## Si (diamond): the electron affinity as a function of the thickness of a hydrogen-capped film with (001) faces

The aim is to find the thickness of a hydrogen-capped film with (001) faces at which Si (diamond) has an electron affinity of 3.18 eV, to within 0.03 eV. Each run uses HSEsol in VASP. All structures had been relaxed with PBE before these calculations. No setting other than 5.5, 9.6, 13.7 and 17.8 Å is available for a run.

The first run, at 9.6 Å, gives 3.62 eV. A second point is needed, as the first is too high and says nothing about the trend. At 17.8 Å the value is 3.79 eV. That step moved away from the target, so the search turns to 5.5 Å, on the opposite side. The result is 3.18 eV. This is within the tolerance, and the search ends.